This search covers 9 crystals of space group Pnma. The target density is 2.832 g/cm³, within 0.200 g/cm³. Candidates are calculated one after the other with MACE-MPA-0 in MACE.

For every candidate, the mean atomic mass is known in advance. It is listed below.

```
candidate,mean atomic mass (u)
PbZrO3,69
SrCaSi,52
TiGe,60
Sr2Si,68
Li3PO4,14
CaTiO3,27
MgSO4,20
FeAs,65
ZrSi,60
```

Among crystals of space group Pnma, a higher mean atomic mass mostly goes with a higher density, according to earlier results. We use this to choose the next candidate. CaTiO3 is calculated first. The density is 3.941 g/cm³. Above the target. Next candidate: Li3PO4, with a lower mean atomic mass of 14 u. Result: 2.327 g/cm³. A straight line through the last two results puts the target at a mean atomic mass of about 18 u. Of the candidates left, MgSO4 comes nearest with 20 u, and it gives 2.841 g/cm³. The result is within the tolerance. This crystal is the answer. The search took three runs.